Question: which share of F replaced by Cl brings the maximum zone-centre vibration frequency of BaF2 (fluorite) to 215.24 cm⁻¹, within 5.00 cm⁻¹? Method: LDA in Quantum ESPRESSO. Runs are available only at 0, 25, 62.5, 75 and 100 %.

The first run, at 25 %, gives 277.20 cm⁻¹.
This is too high. One run does not show which way to go, so a second run is made at 62.5 %. It gives 230.48 cm⁻¹.
The last two points, joined by a straight line, meet the target at about 75 %. The closest setting on offer is 75 %. There the value is 217.63 cm⁻¹.
This lies close enough to the target of 215.24 cm⁻¹. The search stops after three runs.